The minimum direct gap of LiNbO2 (P6_3/mmc) was calculated with VASP at the PBEsol level for several values of the biaxial strain in the (0001) plane, until a value of 1.716 eV was reached within 0.010 eV. No runs are possible at settings other than -1.5, -0.75, 0, +0.75 and +1.5 %.

A first run at 0 % gave 1.664 eV. The value was too low. To establish the direction of the change, a further run was carried out at +1.5 %, which gave 1.569 eV. The target is reached at about -0.82 % according to a straight line through the last two results. At -0.75 %, the closest available setting, 1.718 eV was found. The target of 1.716 eV is thus met within the tolerance, and the search was concluded after three runs.